Which pressure brings the density of Hf5NbCN5 (P3m1) to 12.756 g/cm³, give or take 0.040 g/cm³? The answer comes from PBE calculations in the unnamed code. The data set covers 0, 4, 8 and 16 GPa and no intermediate settings.

A first calculation at 0 GPa yields 12.576 g/cm³. So far the result is too low, and pressure raises the density. This points to 4 GPa as the next setting. It gives 12.763 g/cm³.

This is within the tolerance, so the search ends here. By interpolation, the setting for exactly 12.756 g/cm³ is about 3.85 GPa.